The aim is to determine at which biaxial strain in the (001) plane the volume per atom of CdTe (zinc blende) reaches 35.6 Å³, within 0.1 Å³. This is addressed with calculations at the PBE level in VASP 6.6.1. Calculations are available only at -2.4, -1.2, 0, +1.2 and +2.4 %.

A first calculation at +2.4 % yields 36.8 Å³.

So far the result is too high. It is known that stretching a crystal usually gives it more volume. The search therefore moves to +1.2 %, and the result there is 36.5 Å³.

On a linear estimate from the last two points, the target would be met at about -2.4 %. A run at -2.4 %, the nearest setting available, gives 35.6 Å³.

The result meets the target of 35.6 Å³ within the tolerance, so the search stops after three runs.